Picking a crystal by its surface energy from films with (110) faces that contain iridium

Suppose we need a surface energy of 1.77 J/m², within 0.04 J/m², and have 14 films with (110) faces that contain iridium to choose from. Using MACE-MPA-0 in MACE, we calculate the surface energy of one candidate after another.

Each candidate's mean nearest-neighbour distance is known from earlier calculations and is shown below.

| candidate | crystal structure | film | mean nearest-neighbour distance (Å) |
|---|---|---|---|
| AlIr(110) | CsCl type | 4.2 Å | 2.59 |
| PdIr(110) | P4/mmm | 3.9 Å | 2.56 |
| Ni2CuIr(110) | Pmmm | 6.4 Å | 2.55 |
| Al3NiCuIr(110) | P4mm | 8.4 Å | 2.50 |
| NiIrSiGe(110) | Pmm2 | 6.8 Å | 2.42 |
| CuIr(110) | P4/mmm | 3.8 Å | 2.52 |
| Sc2PtIr(110) | P4/mmm | 6.8 Å | 2.75 |
| IrO2(110) | rutile | 6.3 Å | 1.98 |
| Al2CoIr(110) | P4/mmm | 4.1 Å | 2.47 |
| NiIrSi2(110) | Pmm2 | 6.7 Å | 2.35 |
| IrSnO4(110) | I4_1md | 4.6 Å | 1.97 |
| TiIrSi2(110) | Pmc2_1 | 8.9 Å | 2.42 |
| IrRu(110) | P4/mmm | 7.7 Å | 2.59 |
| Ni2AuIr(110) | Pmmm | 4.3 Å | 2.54 |

We can use a trend from earlier results: in films with (110) faces that contain iridium, a larger mean nearest-neighbour distance usually comes with a higher surface energy.

1. Candidate one is IrRu(110), and its surface energy is 2.82 J/m².
2. Too high. We pick a crystal with a smaller mean nearest-neighbour distance, IrSnO4(110) (1.97 Å), and get 1.20 J/m².
3. Since the value is too low, the next candidate has a larger mean nearest-neighbour distance: NiIrSiGe(110) with 2.42 Å, giving 0.84 J/m².
4. The rule of thumb fails for NiIrSiGe(110): its result moved away from the target. The mean nearest-neighbour distance is not the whole story, so we go on. Since the value is too low, the next candidate has a larger mean nearest-neighbour distance: Ni2CuIr(110) with 2.55 Å, giving 1.77 J/m².

So this is the crystal we wanted, found after four runs.